The aim is to identify, among 13 crystals of space group Cmmm, a crystal whose volume per atom is 18.88 Å³ to within 1.00 Å³. Candidates are calculated one after another with PBE using VASP 6.6.1. The candidates and their known mean atomic mass are as follows.

| candidate | mean atomic mass (u) |
|---|---|
| Ge5Sn | 80 |
| SnH2 | 40 |
| MgCd3O4 | 53 |
| Ti2H | 32 |
| CsI | 130 |
| TaW2N4 | 86 |
| MgSn2N2 | 58 |
| Li3AgB5 | 20 |
| AuRuCl4 | 73 |
| SrZn2Tl2 | 125 |
| ZrIn2S2 | 77 |
| B3C2 | 11 |
| NaW | 103 |

The choice of candidate is guided by earlier results for crystals of space group Cmmm: where the mean atomic mass is higher, the volume per atom is mostly larger as well.

Calculated first, SrZn2Tl2 has a volume per atom of 37.22 Å³. As the result exceeds the target, the next candidate should have a lower mean atomic mass. AuRuCl4, with 73 u, yields 25.98 Å³. A straight line through the last two results puts the target at a mean atomic mass of about 40 u. Of the remaining candidates, SnH2 comes nearest (40 u) and gives 18.86 Å³. This crystal is the one that was sought, and the search ends here.